Search for a target band gap among single layers

The aim was to find which of 16 single layers has a band gap of 1.94 eV, within 0.08 eV. Candidates were calculated one after another using HSE06+D3 in VASP 6.6.1. For each candidate, the mean nearest-neighbour distance has been calculated previously. The values are collected below.

| candidate | mean nearest-neighbour distance (Å) |
|---|---|
| Bi2Te3 | 3.082 |
| Ga2SnI6 | 2.636 |
| AsSe2 | 2.362 |
| CaCl2O4 | 1.681 |
| Sn4TeS7 | 2.590 |
| PdPt3S8 | 2.369 |
| BiSe2 | 2.564 |
| InS | 2.518 |
| NbBr2O | 2.208 |
| WMoS4 | 2.387 |
| Sb2Te2Se | 2.903 |
| SiS2 | 2.290 |
| In2TeSe | 2.739 |
| SbSe2 | 2.489 |
| Hf2TiSe4S2 | 2.547 |
| SbS2 | 2.280 |

Among single layers, a larger mean nearest-neighbour distance mostly goes with a smaller band gap, according to earlier results. We use this to guide the search.

We started with CaCl2O4, which gave 4.90 eV.

The value was too high. The next candidate, Ga2SnI6, has a larger mean nearest-neighbour distance of 2.636 Å, and it gave 3.08 eV.

With the result above the target, we turned to Sb2Te2Se, whose mean nearest-neighbour distance of 2.903 Å is larger. It yielded 1.02 eV.

A linear estimate from the last two results places the target near a mean nearest-neighbour distance of 2.784 Å. The closest remaining candidate is In2TeSe (2.739 Å), which gave 1.93 eV.

It is therefore the crystal that was looked for. The search required four runs.